We are looking for a crystal with a basal-plane lattice thermal conductivity at 300 K of 5.8 W/(m K), within 0.8 W/(m K), among 14 crystals that contain sulfur. The basal-plane lattice thermal conductivity at 300 K of each candidate is calculated with PET-MAD-S 1.6 in UPET, one by one.

The table below collects the Debye temperature of each candidate, taken from earlier calculations.

| candidate | structure | elastic Debye temperature (K) |
|---|---|---|
| Cd6SeS5 | P3m1 | 197.96 |
| Mg3Zn3Se2S4 | P3m1 | 313.17 |
| Mg2Zn3SeS4 | I-4m2 | 331.00 |
| Zn5Cd2S7 | R3m | 295.37 |
| MgZn2SeS2 | I-4m2 | 323.69 |
| MgHg4S5 | I-4m2 | 165.80 |
| BeHgS2 | P3m1 | 277.96 |
| MgZn4S5 | I-4m2 | 354.11 |
| ZnS | wurtzite | 349.73 |
| Cd2SeS | P-4m2 | 190.66 |
| ZnHgS2 | P3m1 | 216.03 |
| Cd4Te2SeS | P3m1 | 175.23 |
| Ba3SeS2 | P-3m1 | 246.99 |
| Zn3Cd3Se2S4 | P3m1 | 245.29 |

The choice is guided by a pattern seen earlier in crystals that contain sulfur. Those whose Debye temperature is higher mostly have a higher basal-plane lattice thermal conductivity at 300 K.

First up is MgHg4S5, and its basal-plane lattice thermal conductivity at 300 K is 1.3 W/(m K). The result is below the target, so we turn to a crystal with a higher Debye temperature, namely Cd6SeS5 (197.96 K), which gives 5.8 W/(m K). With this result, the search is over: this is the crystal we wanted, found after two runs.